In this example we had 11 films that contain potassium and wanted to find one with an ionisation energy of 4.850 eV, within 0.100 eV. We calculated the ionisation energy with r2SCAN in the unnamed code, one candidate at a time. We began by looking up the band gap of each candidate, which earlier calculations had already provided. These values are collected here.

| candidate | crystal structure | film | band gap (eV) |
|---|---|---|---|
| KSbO3(10-11) | R-3 | 9.1 Å | 3.2 |
| KAlBrF3(100) | – | 7 Å, Br at the surface | 5.1 |
| K2NaAlF6(110) | Fm-3m | 5.7 Å | 6.3 |
| KLaTi2O6(100) | I-42m | 5.5 Å | 3.5 |
| KNaSe(110) | half-Heusler | 5.2 Å | 2.4 |
| K2TiF6(10-10) | P-3m1 | 14.8 Å | 5.4 |
| Rb2K3Cl5(110) | – | 11 Å, Rb at the surface | 5.1 |
| KAg2AsO4(100) | I-42m | 11.8 Å | 1.0 |
| KLaHf2O6(100) | I-42m | 8.5 Å | 4.1 |
| KYS2(11-20) | R-3m | 6.1 Å | 2.2 |
| K2SeBr2O5(11-20) | – | 12 Å, Se at the surface | 2.7 |

We used a trend seen in earlier results for films that contain potassium: those with a larger band gap mostly had a higher ionisation energy. This guided which candidate we picked. Our first calculation was for KLaTi2O6(100), which gave 5.243 eV. Since the value was too high, the next candidate needed a smaller band gap. We took KSbO3(10-11) (3.2 eV), which gave 4.908 eV. Since this matched the target of 4.850 eV closely enough, we had found the crystal we wanted.